**Determination of the strain along [010] under uniaxial stress at which Al3AsPN (Imm2) reaches a target uniaxial stress**

Target: uniaxial stress of Al3AsPN (Imm2) equal to -0.665 GPa, tolerance 0.100 GPa. Variable: strain along [010] under uniaxial stress. Method: PBEsol. Program: VASP 6.6.1. Runs are available only at the following settings: -1, -0.5, +0.5 and +1 %.

First run: setting +1 %, result 1.310 GPa. The current result is too high. It is known that more stretching needs more tensile stress. Accordingly, -0.5 % is chosen next. Result: -0.688 GPa. The result agrees with the target of -0.665 GPa within the tolerance. The search is complete after two runs. Interpolating between the calculated points, -0.665 GPa corresponds to a setting of about -0.483 %.